Setting the work function of Sc2Pb (P6_3/mmc) by varying the thickness of a film with (10-10) faces

At which thickness of a film with (10-10) faces does the work function of Sc2Pb (P6_3/mmc) reach 3.980 eV, within 0.009 eV? Calculations with LDA in CP2K 2026.2 answer this. The structures used here come from an earlier relaxation with PBE. Runs can only be done at 4.4, 8.9, 13.3 and 17.8 Å. Nothing in between is available.

The search begins at 8.9 Å, with a result of 3.837 eV. The first value lies below the target. Which way to move is not yet known, so a second run follows at 13.3 Å, with 3.795 eV.

Moving in the opposite direction, to 4.4 Å, gives 3.979 eV. This lies within the tolerance, and the search ends.